**Finding a target effective electron mass among crystals of space group Pmm2 that contain oxygen**

Which of 9 crystals of space group Pmm2 that contain oxygen has an effective electron mass of 0.89 mₑ, within 0.01 mₑ? We calculate the effective electron mass with LDA in SIESTA, one candidate at a time.

Previous calculations supply the band gap for all candidates, which the table shows.

| candidate | band gap (eV) |
|---|---|
| BaZrSnPbO6 | 3.1 |
| ScTaSn2O6 | 1.6 |
| TaSn2SbO6 | 0.8 |
| ScAlSb2O6 | 0.8 |
| Ca2In2O5 | 1.3 |
| BaHf2SnO6 | 3.2 |
| MgSn3O4 | 0.4 |
| TaSn2BiO6 | 1.4 |
| BaSrZr2O6 | 3.2 |

Earlier results for crystals of space group Pmm2 that contain oxygen show that those with a larger band gap mostly have a larger effective electron mass. We use this to guide the choice. The first candidate is TaSn2BiO6. It gives 0.54 mₑ. The result falls short, so we pick BaHf2SnO6, whose band gap is larger at 3.2 eV. We obtain 0.89 mₑ. This crystal meets the requirement, and we end the search.